## Finding the thickness of a film with (110) faces that gives InSb (zinc blende) a desired mean nearest-neighbour distance

The aim here is to find the thickness of a film with (110) faces at which InSb (zinc blende) has a mean nearest-neighbour distance of 2.8577 Å to within 0.0010 Å. We address this with PBE in VASP 6.6.1. Runs are available at 4.7, 9.4, 14.1 and 18.8 Å and at no other settings.

The first run, at 18.8 Å, gives 2.8630 Å. Because the first run was already at a limit of the range and came out too high, the remaining choices all fall on one side. 14.1 Å was next in line and produced 2.8608 Å. The direction was right, but the step was too small. A run at 9.4 Å gives 2.8584 Å. The result falls within the tolerance, so this setting is the one we keep.